## Log: screening crystals of space group C2/m that contain tellurium by minimum direct gap

Target: a minimum direct gap of 0.403 eV, within 0.040 eV, among 14 crystals of space group C2/m that contain tellurium. Calculations are PBE+D3(BJ) in GPAW, one candidate per run.

The mean nearest-neighbour distance for every candidate is known from previous runs. Here they are:

```
candidate    mean nearest-neighbour distance (Å)
As2Te2S                                   2.6261
Sb2As2Te3S3                               2.6529
AsPTe3                                    2.6827
WTeSe                                     2.5944
P2TeO8                                    1.5789
BiSbTeSe2                                 2.8832
GaTe                                      2.5596
Bi4Te3S3                                  2.8585
WTeS                                      2.5022
ZnPTe3                                    2.4888
As2Te3                                    2.7450
Ga3Te2Se                                  2.5260
Bi4TeSe5                                  2.9192
Sc2Sb2Te3S3                               2.6825
```

Among crystals of space group C2/m that contain tellurium, a larger mean nearest-neighbour distance has mostly gone with a smaller minimum direct gap in earlier results, so I let that guide the choice.

Starting with Bi4TeSe5, I get a minimum direct gap of 0.215 eV. The result is below the target, so I picked As2Te3, with a smaller mean nearest-neighbour distance of 2.7450 Å. Result: 0.443 eV. Close enough to 0.403 eV. This is the one.